Target: mean nearest-neighbour distance of 2.491 Å for Pt2Se3S (P3m1), within 0.007 Å. Setting to vary: share of Se replaced by Te. Calculations with PBE+D3(BJ) in VASP 6.6.1. The available settings are 0, 33.3, 66.7 and 100 %. Nothing in between can be run.

First run at 33.3 %: 2.533 Å.

Too high. One run does not show which way to go. Second run at 0 %: 2.489 Å. This is within the tolerance of the target. The search ends.